# Which pressure sets the lattice parameter c of MgZn5O6 (R3) to a given value

Calculations with SevenNet-l3i5+D3(BJ) in SevenNet were used to find the pressure at which the lattice parameter c of MgZn5O6 (R3) is 15.5625 Å, within 0.0100 Å. The setting can only take the values 0, 2, 4 and 6 GPa.

The initial calculation at 0 GPa gives 15.7281 Å. Current result: too high. Pressure usually shortens the lattice parameters, so the correction points one way, and 2 GPa is the next run. It gives 15.6404 Å. The last two runs, joined by a straight line, reach the target at roughly 3.8 GPa. At 4 GPa, the nearest possible setting, the result is 15.5564 Å. That is within the tolerance of the target, so the search stops here after three runs.